### Screening crystals of four elements by band gap

The goal is a band gap of 3.64 eV, within 0.09 eV. The candidates are 11 crystals of four elements. We calculate them one after the other with r2SCAN, using VASP.

Earlier calculations provide one more number per candidate, the formation energy. See the table.

| candidate | formation energy (eV/atom) |
|---|---|
| BaSrTi2O6 (I4mm) | −3.467 |
| Zn2GaIn3O8 (R-3m) | −1.822 |
| Cu2Pt2Te3S (I4/mmm) | −0.043 |
| InCu3AuBi (P-6m2) | 0.232 |
| Ge3SnPb3C (Cm) | 0.503 |
| Na2Bi2S3O (Imm2) | −0.911 |
| SiSn2PbO8 (P2) | −1.804 |
| BaTiAg2S4 (I222) | −1.271 |
| Si5Ge3SnC3 (Cm) | 0.258 |
| Ti4Ru2CN (P-3m1) | −0.950 |
| LaYSc2O6 (P-3m1) | −3.818 |

This rule holds for crystals of four elements in earlier results: if the formation energy is higher, the band gap is mostly smaller. It guides the search.

First we calculate SiSn2PbO8. Its band gap is 1.46 eV.

The result is too low. Next comes a crystal with a lower formation energy. We take LaYSc2O6 (−3.818 eV/atom) and get 3.70 eV.

So this crystal is the one we wanted. We stop.